The runs below search 11 crystals that contain selenium for one with an effective electron mass of 0.15 mₑ, within 0.01 mₑ. Candidates are taken in turn, and each is calculated with r2SCAN in GPAW 26.7.0.

Earlier calculations supply the minimum direct gap of the candidates, and the table below gathers these values.

```
candidate            minimum direct gap (eV)
NaMg2AlSe4 (I-42m)                      3.24
Cd5PbSe3S3 (P3m1)                       1.33
K5AgSe3 (P-62m)                         1.52
CaBeSeS (P3m1)                          2.27
K2Se (antifluorite)                     2.71
Mg4Te2SeS (P3m1)                        2.34
Mg3TeSeS (P3m1)                         2.15
Pb3TeSeS (P3m1)                         0.78
Cd4Pb2Se3S3 (P3m1)                      1.65
Ga2In2Te3Se (Fmm2)                      0.69
BeSe (wurtzite)                         4.58
```

The choice of candidates followed a trend seen in earlier results for crystals that contain selenium, where a larger minimum direct gap mostly comes with a larger effective electron mass. Calculating BeSe first yields an effective electron mass of 0.39 mₑ. Since the value lies above the target, the search moves to a smaller minimum direct gap and takes Pb3TeSeS (0.78 eV), which yields 0.15 mₑ. The search ends with Pb3TeSeS, whose value of 0.15 mₑ meets the target after two runs in total.